Search among crystals of three elements for a target maximum zone-centre phonon frequency without LO shift

The maximum zone-centre phonon frequency without LO shift is calculated with PBEsol in the unnamed code for one candidate at a time, until one of 9 crystals of three elements gives 381 cm⁻¹ within 20 cm⁻¹. The table below lists the mean nearest-neighbour distance of every candidate, as obtained in earlier calculations.

```
candidate	structure	mean nearest-neighbour distance (Å)
AlIn6Sb7	R3	2.77
GaIn3P4	P3m1	2.47
GaIn3As4	P3m1	2.57
GeSb2Se4	I-4m2	2.79
La3NbO7	Cmcm	2.15
Sr3InO	Pm-3m	2.79
GaIn3N4	P3m1	2.07
LiNbSe3	R3c	2.48
GaAlAs2	P3m1	2.45
```

The choice is guided by a trend seen in earlier results for crystals of three elements: as the mean nearest-neighbour distance rises, the maximum zone-centre phonon frequency without LO shift mostly falls.

GaIn3P4 is calculated first, giving 356 cm⁻¹. Too low. A smaller mean nearest-neighbour distance is chosen next, that of GaAlAs2 (2.45 Å), which yields 375 cm⁻¹. This crystal is therefore the one that was sought, and the search ends.